Goal: a shear modulus of 92.5 GPa (tolerance 4.0 GPa) among 15 crystals of three elements. Method: PET-OMAD-S in UPET, one candidate per run. From earlier calculations I already have the mean nearest-neighbour distance for every candidate, as shown in the following table.

```
candidate   structure  mean nearest-neighbour distance (Å)
V3WSi2           Fmm2                                2.455
TlAgTe           Pnma                                2.940
Hf2VN3          P-3m1                                2.165
Sr3Hf3Al16       C2/m                                2.730
PtIrSi2        Pmn2_1                                2.401
Si5PbN8            Pm                                1.766
YTaS4            P2/c                                2.429
CsK3Br4         Pm-3m                                3.386
RbLuTe2          R-3m                                3.175
MgSc2S4        spinel                                2.473
LiTlSe2         I-42d                                2.558
Al2Cu5Ag         R-3m                                2.484
In2CdS4           I-4                                2.483
NbWO4           I-4m2                                1.993
Lu2Ga3In3        Pmm2                                2.972
```

I guide the choice by a trend seen in earlier results for crystals of three elements: those with a larger mean nearest-neighbour distance mostly have a lower shear modulus. My first calculation was for NbWO4. It gave 72.1 GPa. Since the value falls short of the target, I took Si5PbN8, whose mean nearest-neighbour distance is smaller at 1.766 Å. The result was 93.1 GPa. With this result inside the tolerance, I have found the crystal, after two runs.